### Picking out a crystal of wanted volume per atom from crystals that contain aluminium

Which of 11 crystals that contain aluminium has a volume per atom of 12.342 Å³, within 0.600 Å³? We calculate the volume per atom one candidate at a time with PBEsol in VASP. Each candidate's mean atomic mass is known beforehand and given below.

| candidate | mean atomic mass (u) |
|---|---|
| InAlSb2 (I-42d) | 96.33 |
| LiHfAlPd (F-43m) | 79.71 |
| AlCuPt2 (I-4m2) | 120.17 |
| AlIn3S4 (C2/m) | 62.46 |
| AlGaAg2O4 (P-6m2) | 47.06 |
| Mn2ZnAl (P4/mmm) | 50.56 |
| AlCu2BC2 (P-6m2) | 31.48 |
| Al2CoRu (P4mm) | 53.49 |
| TaNbAl12W2 (Pmmm) | 60.33 |
| AlTlNi6N2 (P4/mmm) | 61.15 |
| AlGaInTe3 (C2/m) | 99.05 |

The choice is guided by earlier results for crystals that contain aluminium: where the mean atomic mass is higher, the volume per atom is mostly larger as well.

Starting from AlIn3S4, the calculated volume per atom is 22.523 Å³. The value lies above the target. Next is AlCu2BC2, whose mean atomic mass of 31.48 u is lower, and it gives 9.913 Å³. The linear estimate from the last two results is a mean atomic mass of about 37.45 u. AlGaAg2O4, with 47.06 u, is nearest among those left and gives 11.438 Å³. A straight line through the last two results puts the target at a mean atomic mass of about 56.30 u. Of the candidates left, Al2CoRu comes nearest with 53.49 u, and it gives 12.306 Å³. With this result, the crystal that was looked for is found after four runs.